Problem: at which share of Ba replaced by Sr does the density of BaTiO3 (cubic perovskite) reach 6.08 g/cm³, within 0.05 g/cm³? We answer this with r2SCAN calculations in VASP 6.6.1. Calculations are available only at the following settings: 0, 33.3, 66.7 and 100 %.

We begin at 66.7 % and obtain 5.42 g/cm³. One run cannot show whether to increase or decrease the setting, and the value is too low. At 100 % we obtain 5.08 g/cm³. The linear estimate from the last two runs is about 2 %. Taking the nearest setting, 0 %, we find 6.06 g/cm³. With 6.06 g/cm³ at 0 %, the target is met. In total, three runs were needed.

Each run described so far appears in the following table, in order of execution.

| share replaced (%) | density (g/cm³) |
|---|---|
| 66.7 | 5.42 |
| 100 | 5.08 |
| 0 | 6.06 |